Among 13 crystals that contain silicon, a crystal with a minimum direct gap of 0.7 eV, within 0.1 eV, is sought. Candidates are calculated one after the other with PBEsol in CP2K. The structures used here had been relaxed beforehand with PBE.

Each candidate is listed below with its mean atomic mass, which was known beforehand.

| candidate | structure | mean atomic mass (u) |
|---|---|---|
| ScGaSi2O7 | C2 | 25.7 |
| SiC5N8 | I-4 | 14.3 |
| SiGeO4 | Cc | 27.5 |
| SiO2 | P2_1 | 20.0 |
| Si4GeC5 | R3m | 24.5 |
| TiSiO4 | P-6m2 | 23.3 |
| MgZnSi2O6 | R3 | 24.2 |
| Si4GeSn | Imm2 | 50.6 |
| Mg4Si2GeSnN8 | P1 | 28.5 |
| SnSiO4 | P-6m2 | 35.1 |
| SiGeO4 | P-6m2 | 27.5 |
| ZrSi2N4 | Cc | 29.1 |
| ScInSi2O7 | C2 | 29.8 |

Earlier results for crystals that contain silicon show that those with a higher mean atomic mass mostly have a smaller minimum direct gap. This trend is used to guide the choice of candidates.

A first calculation was made for Si4GeC5, giving 3.0 eV. The last result lies above the target, which points to a crystal with a higher mean atomic mass. SnSiO4, at 35.1 u, produces 2.6 eV. That is too high, so the next candidate should have a higher mean atomic mass: Si4GeSn, with a mean atomic mass of 50.6 u. It gives 0.3 eV. The search has been concluded without a match. On the basis of the results obtained so far and the rule used to guide the search, the wanted crystal is expected to have a mean atomic mass between 35.1 u and 50.6 u, but none of the untried candidates falls in that range. The closest result, 0.3 eV, was obtained for Si4GeSn.